**Finding the biaxial strain in the (100) plane at which SiO2 (Pccn) reaches a target mean nearest-neighbour distance**

The task is to tune the biaxial strain in the (100) plane for SiO2 (Pccn) until its mean nearest-neighbour distance is 1.5988 Å, give or take 0.0006 Å. Each run is a non-SCC DFTB calculation in DFTB+. Runs are possible only at 0, +1, +2 and +3 %.

The search begins at 0 %, where the value is 1.5857 Å.

So far the value is too low. Physics helps here: stretching a crystal usually moves its atoms apart. The next run therefore uses +2 % and gives 1.5940 Å.

A straight line through the last two runs reaches the target at about +3.2 %. The nearest available setting is +3 %. It gives 1.5987 Å.

Close enough. The search stops after three runs.